Matching a set elastic constant C44 within a group of crystals of space group R3m that contain arsenic

Calculations with SevenNet-l3i5 in SevenNet 0.13.0 search 13 crystals of space group R3m that contain arsenic for an elastic constant C44 of 21.32 GPa, within 0.50 GPa. One candidate is calculated at a time.

Earlier calculations provide the formation energy of all candidates. They are collected in the table below.

```
candidate    formation energy (eV/atom)
Al8SbAs3P4                      -0.4986
Al2Ga3As4P                      -0.4255
Al3InSb3As                      -0.1944
Ga3In4As7                       -0.2609
B4SbAs5                          0.0513
Al4GaAs5                        -0.4750
GaIn4As5                        -0.2426
BeGeAs2                         -0.1523
In4AsP2N                        -0.0335
In4BiAsP2                       -0.1094
Ga5AsP4                         -0.4007
Ga2In2SbAs3                     -0.2082
Al5As3P2                        -0.5582
```

For crystals of space group R3m that contain arsenic, earlier results link a higher formation energy with a lower elastic constant C44 in most cases. The choice of the next candidate followed this rule.

The first candidate is Ga2In2SbAs3. Its elastic constant C44 is 17.51 GPa.

The result is too low. The next crystal, Ga5AsP4, has a lower formation energy of -0.4007 eV/atom. It yields 32.47 GPa.

By a linear estimate, the target lies at a formation energy of about -0.2572 eV/atom. The nearest candidate left is Ga3In4As7 (-0.2609 eV/atom). It gives 21.67 GPa.

This is the crystal that was looked for. No further crystals were checked.